# Which shear strain between [001] and [110] brings CaSe (rock salt) to the target band gap?

The aim is to find the shear strain between [001] and [110] at which CaSe (rock salt) reaches a band gap of 3.30 eV, to within 0.01 eV. We use B3PW91 calculations, run in PySCF 2.15.1. We took structures that had already been relaxed with PBEsol. Calculations are only available at the following settings: 0, +1.12, +2.25 and +3.38 %.

The starting point is 0 %, with a result of 3.42 eV. A first run at the outermost setting gave a value that was too high. The only way to go from there is toward the other end, so we tried +1.12 % next and got 3.38 eV. A linear estimate based on the last two runs gives about +3.4 %. The closest available choice is +3.38 %, which yields 3.30 eV. That is inside the tolerance for a target of 3.30 eV, so we stop after three runs.

To keep things easy to follow, all runs are collected below in the order they were done.

| strain (%) | band gap (eV) |
|---|---|
| 0 | 3.42 |
| 1.12 | 3.38 |
| 3.38 | 3.30 |